Using PBEsol in VASP, runs at several settings of thickness of a film with (100) faces are made until the mean nearest-neighbour distance of TaW (Cmmm) lies within 0.003 Å of 2.643 Å. Only the following settings are available: 6.4, 8, 9.6 and 11.2 Å.

Run one is made at 11.2 Å and gives 2.696 Å.

Result of the first run: too high, at an extreme setting. That leaves the settings on one side only. Next: 8 Å, which gives 2.667 Å.

Right direction, too short a step: 6.4 Å is tried next and gives 2.644 Å.

That result is close enough to the target of 2.643 Å, and the search stops after three runs.